### Finding the pressure that gives YCd4SbO4 (P4/mmm) the wanted density

The task is to find the pressure at which the density of YCd4SbO4 (P4/mmm) reaches 7.117 g/cm³, within 0.030 g/cm³. We answer this with PET-OMAD-S calculations in UPET 0.3.1. The settings we are able to run are 0, 2.5, 5 and 7.5 GPa, and no others.

We start at 0 GPa and get 6.854 g/cm³. It helps to remember that pressure raises the density. Our value is too low, so 5 GPa is the next setting on the right side, and it gives 7.214 g/cm³. The linear estimate from the last two runs is about 3.7 GPa. At 2.5 GPa, the nearest available setting, we get 7.043 g/cm³. Between 2.5 GPa and 5 GPa there is no further setting to try, and neither of them lands within the tolerance of the target. Of the two, 2.5 GPa comes closest with 7.043 g/cm³. If we draw a straight line between the results, 7.117 g/cm³ is reached at about 3.6 GPa.